Which strain along [001] under uniaxial stress gives SiGeO4 (C2) a band gap of 7.687 eV, within 0.007 eV? Runs with GLLB-SC in GPAW 26.7.0 settle it. The structures used here are r2SCAN relaxations. Calculations can be done at 0, +1.5, +3 and +4.5 % and at no other setting.

At 0 % the result is 7.673 eV.

Starting at the extreme setting left a value that is too low. Every remaining setting lies on one side. The next run uses +1.5 % and gives 7.707 eV.

Between 0 % and +1.5 % the result crosses 7.687 eV, yet neither setting lands within the tolerance. No setting in between is available. The nearest result is 7.673 eV, from 0 %. Interpolating linearly gives about +0.6 %.